## Identification of a crystal of prescribed minimum direct gap among films that contain selenium

A minimum direct gap of 0.97 eV, to within 0.07 eV, is sought among 12 films that contain selenium. One candidate at a time is calculated with PBE in VASP. Earlier calculations have given the mean nearest-neighbour distance for every candidate. These values are collected below.

```
candidate	crystal structure	film	mean nearest-neighbour distance (Å)
Mg3Zn3Se5S(010)	Cm	18.5 Å	2.460
ZnBeSe2(110)	I-42d	9.7 Å	2.269
ZnHgTeSe(11-20)	R3m	6.6 Å	2.575
GeSn2Te2Se(010)	P2_1/m	4.3 Å	2.790
Zn3Cd2Te3Se2(11-20)	R3m	6.6 Å	2.577
TlSe(101)	I4/mcm	5.4 Å	2.827
Mg4Te3Se(010)	Cm	6.8 Å	2.664
Zn2CdSe3(11-20)	P3m1	4.2 Å	2.439
HgSe(11-20)	wurtzite	6.6 Å	2.649
Zn4CdSe4S(100)	Imm2	4.1 Å	2.378
SnSe2(001)	Fd-3m	5.5 Å	2.636
Mg5Se2S3(11-20)	R3m	6.2 Å	2.432
```

In earlier results for films that contain selenium, the mean nearest-neighbour distance and the minimum direct gap mostly change in opposite directions: a larger mean nearest-neighbour distance is accompanied by a smaller minimum direct gap. The choice of candidates follows this trend.

1. The search is begun with Mg3Zn3Se5S(010), for which 1.96 eV is obtained.
2. As the value lies above the target, Mg4Te3Se(010) is selected, having a larger mean nearest-neighbour distance of 2.664 Å. It gives 2.58 eV.
3. The result for Mg4Te3Se(010) moved away from the target, contrary to the rule of thumb, so the mean nearest-neighbour distance is evidently not the only factor. The search is continued. Since the result is too high, a larger mean nearest-neighbour distance is required. The candidate TlSe(101) (2.827 Å) gives 0.86 eV.
4. By a straight line through the last two points, the target lies near a mean nearest-neighbour distance of 2.817 Å. GeSn2Te2Se(010), with 2.790 Å, comes closest and gives 0.92 eV.

This is the crystal that was sought, and the search ends after four runs.